At what isotropic strain does the band gap of NiO (rock salt) reach 0.49 eV, within 0.05 eV? Calculations with r2SCAN in the unnamed plane-wave code are used to answer this. The settings open to calculation are restricted to -5.72, -3.22, -0.79, 0 and +2.41 %.

Starting at 0 %, one obtains 0.85 eV.

This is too high, and a single run cannot show which way to move, so a second run is made at -3.22 %. It gives 0.48 eV.

This falls within the tolerance of the target, so the search ends.

The runs, interpolated, put exactly 0.49 eV at a setting of about -3.133 %.